**Finding a crystal with a chosen band gap among crystals that contain carbon**

Which of these 11 crystals that contain carbon has a band gap of 5.3 eV, within 0.2 eV? We calculate the band gap for one candidate at a time, using PBE+D3(BJ) in VASP 6.6.1. For every candidate, the mean atomic mass is known in advance:

| candidate | structure | mean atomic mass (u) |
|---|---|---|
| Mg2C3 | C2/m | 16.93 |
| P2C2O | I4/mmm | 20.39 |
| BeC2F2 | P-3m1 | 14.21 |
| CdH4C4N2Cl2 | C2/m | 20.26 |
| H7C2SN | Cc | 7.01 |
| BH12C3N | R3m | 4.29 |
| SiC2 | P6/mmm | 17.37 |
| H3C2 | C2/m | 5.41 |
| HgC2S2N2 | C2/m | 45.25 |
| Be2C | antifluorite | 10.01 |
| Cr2AlC | P6_3/mmc | 35.75 |

Earlier results for crystals that contain carbon show that those with a higher mean atomic mass mostly have a smaller band gap. We use this to guide our choice.

Our first candidate, Be2C, gives 1.2 eV. That is too low, so next we try a crystal with a lower mean atomic mass: BH12C3N, whose mean atomic mass is 4.29 u. It gives 6.4 eV. With a straight line through the last two results, the target should be at a mean atomic mass of about 5.50 u. Nearest to that among the rest is H3C2, at 5.41 u, which gives 4.7 eV. This search ends without finding the crystal we wanted. According to the results so far and the rule we used to choose candidates, its mean atomic mass should lie between 4.29 u and 5.41 u. None of the untried candidates has a mean atomic mass in that range. Over all three runs, the closest result was the one for H3C2, at 4.7 eV.